We look for the biaxial strain in the (001) plane that gives ScHf2TaO8 (I-4) a minimum direct gap of 3.83 eV, within 0.01 eV, using PBE calculations in GPAW. Before these calculations, the crystal structures were relaxed with PBEsol. The available runs cover 0, +1, +2 and +3 % and nothing in between.

We start at +3 % and obtain 3.76 eV. The search began at one boundary of the settings, where the value proved too low. Moving to the only side left, it tries +2 % and finds 3.84 eV. This lies close enough to the target to end the search. To hit 3.83 eV exactly, interpolation between the runs suggests a setting of about +2.12 %.